Search across 12 films that contain oxygen. Target electron affinity: 5.723 eV ± 0.200 eV. Each candidate is run with PBEsol in SIESTA. Structures were relaxed beforehand with LDA. For each candidate, band gap is already known from earlier calculations:

```
candidate      crystal structure    film  band gap (eV)
TaNbO5(100)               Pmn2_1   9.5 Å          1.944
ZrSiO4(110)             I4_1/amd   4.6 Å          3.981
KScO2(11-20)                R-3m   4.8 Å          2.673
Al2O3(001)                  C2/m  21.7 Å          3.002
Au4S3O3(100)                  C2   8.6 Å          0.256
NaNbO3(11-20)                R3c  10.8 Å          2.521
LiNbO3(11-20)                R3c   7.6 Å          2.622
ScInO3(10-11)                R-3  13.2 Å          2.434
LaTaO4(001)               P2_1/c  11.4 Å          3.840
MgSiO3(001)                 Pnma   9.5 Å          3.558
LaYSc2O6(010)                 Cm   5.1 Å          3.141
TiO2(110)               P4_2/mnm   9.7 Å          1.423
```

For films that contain oxygen, a larger band gap has mostly gone with a smaller electron affinity in earlier results. That trend steers the selection.

Run 1, ZrSiO4(110): 3.698 eV.

Result too low. Next candidate KScO2(11-20), band gap 2.673 eV, smaller than before. Result 0.699 eV.

KScO2(11-20) goes the wrong way. Band gap alone does not decide the outcome. Result too low. Next candidate Au4S3O3(100), band gap 0.256 eV, smaller than before. Result 5.638 eV.

This crystal is the one the search was looking for.